Among 11 single layers, I searched for one with a work function of 4.973 eV, to within 0.040 eV, calculating candidates one by one with PBEsol in the unnamed plane-wave code. I list the mean nearest-neighbour distance of each candidate here, as known from earlier calculations.

| candidate | mean nearest-neighbour distance (Å) |
|---|---|
| In2SnTe4 | 2.9542 |
| TaO2 | 2.0669 |
| NbTeSe | 2.6384 |
| TiTa4S10 | 2.4379 |
| TaSn2SeS5 | 2.4829 |
| Zr2Ti2TeSe7 | 2.5852 |
| MnFeBr4 | 2.6010 |
| MnFeCl4 | 2.4525 |
| MnFeI4 | 2.7997 |
| CoPd5Cl2 | 2.5684 |
| MnFeF4 | 2.0822 |

Earlier results for single layers show that those with a larger mean nearest-neighbour distance mostly have a smaller work function. I use this to guide the choice. For MnFeCl4, the first candidate, I get 5.438 eV. Too high, so I move to a larger mean nearest-neighbour distance and pick NbTeSe (2.6384 Å). The result is 5.102 eV. The last two results define a straight line that reaches the target at a mean nearest-neighbour distance of about 2.7098 Å. Of the candidates not yet calculated, MnFeI4 (2.7997 Å) is closest, and its result is 4.991 eV. That matches the target of 4.973 eV, so the search ends here after three runs.